This search looks through 9 crystals that contain magnesium for a band gap of 1.69 eV, within 0.06 eV. I ran r2SCAN+rVV10 calculations in the unnamed code for one candidate after another. The geometries come from a prior relaxation with PBE. The table below lists the mean atomic mass of each candidate, which was already known.

| candidate | structure | mean atomic mass (u) |
|---|---|---|
| Mg3CdGe4O8 | Pm | 38 |
| MgMnF4 | P4/mmm | 26 |
| MgCdTe2 | R3m | 98 |
| MgSnBi2O6 | Cm | 66 |
| MgZnO2 | P3m1 | 30 |
| MgZn2O3 | P-3m1 | 34 |
| MgBe3O4 | Amm2 | 14 |
| MgZn2O3 | P2/m | 34 |
| MgZn2O3 | P2_1/m | 34 |

Earlier results for crystals that contain magnesium show that those with a higher mean atomic mass mostly have a smaller band gap. I use this to guide the choice.

I began with MgZnO2, whose band gap I calculated as 2.16 eV.

The result is above the target. Next came Mg3CdGe4O8, with a higher mean atomic mass of 38 u, which gave 1.74 eV.

This crystal is the one I was looking for.